Calculations with LDA in VASP are used to find the strain along [110] under uniaxial stress at which TiAl (P4/mmm) has a volume per atom of 15.325 Å³, to within 0.004 Å³. Calculations are available for -2.4, -1.6, -0.8 and 0 % only.

At -1.6 %, the first run yields 15.299 Å³. So far the value is too low. 0 % is tried next, since stretching a crystal usually gives it more volume. It gives 15.357 Å³. A linear estimate from the last two runs places the target at about -0.88 %, so the nearest available setting, -0.8 %, is used. It gives 15.326 Å³. With this, the tolerance is satisfied. In total, three runs were made.